## Which of the films that contain tungsten reaches the wanted density of states near the Fermi level?

This page follows a search among 13 films that contain tungsten for a density of states near the Fermi level of 0.35 states/eV per atom, within 0.03 states/eV per atom. Each candidate gets its own PBEsol calculation in VASP.

For each candidate, we already know the mean nearest-neighbour distance from previous calculations. The table collects these values.

| candidate | crystal structure | film | mean nearest-neighbour distance (Å) |
|---|---|---|---|
| ZrWSi2(010) | Pmc2_1 | 5.0 Å | 2.5119 |
| W2Mo3(100) | C2/m | 10.5 Å | 2.6490 |
| ZrWN2(11-20) | P-6m2 | 3.6 Å | 2.0380 |
| TaW3(110) | Fm-3m | 6.7 Å | 2.7003 |
| WSiC2(11-20) | P3m1 | 9.3 Å | 1.8950 |
| CoW2B2(100) | Immm | 9.5 Å | 2.0482 |
| MnW(010) | Cmmm | 8.6 Å | 2.5534 |
| Ta2WCN2(010) | Amm2 | 7.3 Å | 2.1277 |
| W2Mo(001) | I4/mmm | 9.5 Å | 2.6457 |
| WAs(110) | I4_1md | 7.1 Å | 2.4876 |
| WMoO5(010) | Amm2 | 5.6 Å | 1.8560 |
| WMo2Si6(001) | – | 10 Å, Mo at the surface | 2.5524 |
| WSnO4(100) | Cmmm | 3.4 Å | 1.9672 |

We choose candidates using a trend from earlier results for films that contain tungsten: where the mean nearest-neighbour distance is larger, the density of states near the Fermi level is mostly higher.

The first candidate is W2Mo(001), and its density of states near the Fermi level comes out as 0.98 states/eV per atom. Since the value is too high, we try WMoO5(010), which has a smaller mean nearest-neighbour distance (1.8560 Å). It gives 0.27 states/eV per atom. Fitting a straight line to the last two results gives about 1.9450 Å for the mean nearest-neighbour distance. The closest candidate left is WSnO4(100) (1.9672 Å), which yields 0.74 states/eV per atom. A straight line through the last two results puts the target at a mean nearest-neighbour distance of about 1.8749 Å. Of the crystals left, WSiC2(11-20) comes nearest, with 1.8950 Å. It gives 0.35 states/eV per atom. This crystal matches the target of 0.35 states/eV per atom, and the search ends.